Our task is to find, among 16 films that contain tellurium, a crystal whose ionisation energy is 4.698 eV, within 0.090 eV. Each candidate is calculated in turn with HSE06, using VASP. The atomic positions and cell shapes come from an earlier relaxation with r2SCAN.

Earlier calculations have already provided the band gap for all candidates. They are collected in the following table.

```
candidate           crystal structure                    film  band gap (eV)
SnPbTe2(110)                   P4/mmm                  12.7 Å          1.104
MgZnCd3Te5(11-20)                 R3m                   9.0 Å          2.426
Zn5TeS4(100)                    I-4m2                   5.9 Å          2.290
ZnCd2Hg3Te3S3(010)                 Cm                  19.5 Å          0.890
MgTe(10-10)                 NiAs type                  14.5 Å          1.933
InBiTe2(11-20)                   R-3m                   9.0 Å          0.556
Sn3TeSeS(11-20)                  P3m1                   6.4 Å          0.793
ZnHg2Te3(010)                    Imm2                   6.9 Å          1.710
Mg2Zn2CdTe5(010)                 Imm2                   8.9 Å          2.728
Cs2TeCl6(111)                   Fm-3m                  18.1 Å          3.562
GaHgSbTe(11-20)                   R3m                  11.1 Å          1.229
Cd2TeS(11-20)                     R3m                   6.5 Å          2.357
Mg2TeSe(11-20)                      –  8 Å, Te at the surface          3.559
Pb4Te2SeS(010)                   C2/m                  11.0 Å          0.671
SnPb4Te5(11-20)                  R-3m                   4.5 Å          1.554
CdPbTeSe(11-20)                   R3m                   6.4 Å          2.304
```

A useful guide comes from earlier results for films that contain tellurium. Those with a larger band gap mostly have a higher ionisation energy, so we pick candidates with this in mind.

The search opens with Cs2TeCl6(111). Its ionisation energy is 6.662 eV. The value lies above the target. Moving to a smaller band gap, we calculate ZnCd2Hg3Te3S3(010), whose band gap is 0.890 eV, and get 5.681 eV. Too high, then, and so the next candidate should have a smaller band gap. We take Pb4Te2SeS(010) (0.671 eV) and find 4.773 eV. That is close enough to the target of 4.698 eV, so this crystal is our answer.